## Matching a target formation energy within crystals of space group P-43m that contain oxygen

The aim is to find, among 9 crystals of space group P-43m that contain oxygen, a crystal with a formation energy of -1.086 eV/atom, to within 0.070 eV/atom. Each candidate is calculated in turn with PBEsol in VASP. The table below lists the volume per atom of every candidate, taken from earlier calculations.

| candidate | volume per atom (Å³) |
|---|---|
| Y4MgP4O | 20.949 |
| TiNb3O8 | 10.179 |
| MgSc4P4O | 18.549 |
| NbCu3O4 | 16.598 |
| Zr3SiO8 | 10.487 |
| Na5Li3O4 | 12.079 |
| Be4Se3O | 13.931 |
| K7NaO4 | 20.486 |
| Cd4S3O | 22.407 |

Earlier results for crystals of space group P-43m that contain oxygen show that those with a larger volume per atom mostly have a higher formation energy. I use this to guide the choice.

The first candidate is Na5Li3O4, and its formation energy comes out as -1.370 eV/atom. The result is below the target. Next is Be4Se3O, whose volume per atom is larger at 13.931 Å³. It gives -1.060 eV/atom. This crystal meets the target, which ends the search after two runs.